**Finding the strain along [0001] under uniaxial stress that gives CuAuSn2 (P-3m1) a target Fermi velocity**

Problem: find the strain along [0001] under uniaxial stress for which the Fermi velocity of CuAuSn2 (P-3m1) is 11.092 ×10⁵ m/s, within 0.020 ×10⁵ m/s. Method: calculations with PBEsol, carried out in VASP. The available settings are -3, -1.5, 0, +1.5 and +3 %, and no other values can be run.

The first run, at +1.5 %, gives 11.241 ×10⁵ m/s. The value lies above the target, but from one run we cannot tell which way to move. A run at +3 % gives 11.082 ×10⁵ m/s. The search is therefore complete after two runs, with the result within the tolerance.